For Be4Te3Se (P-4m2), the pressure is adjusted until the mean nearest-neighbour distance comes to 2.32 Å, within 0.01 Å. The mean nearest-neighbour distance is calculated with PET-OMAD-S in UPET. Runs are available only at 0, 2, 4 and 6 GPa.

The first setting is 0 GPa. It gives 2.37 Å.

The last result was too high. The next setting was chosen on the side indicated by a known effect. That effect is that pressure usually brings the atoms closer together. With 2 GPa, the value is 2.34 Å.

A straight line through the last two runs reaches the target at about 3.3 GPa. The nearest available setting is 4 GPa. It gives 2.32 Å.

This value lies close enough to the target of 2.32 Å. The search is complete.

The following table gives every run from the text above. The rows follow the order of the runs.

```
pressure (GPa),mean nearest-neighbour distance (Å)
0,2.37
2,2.34
4,2.32
```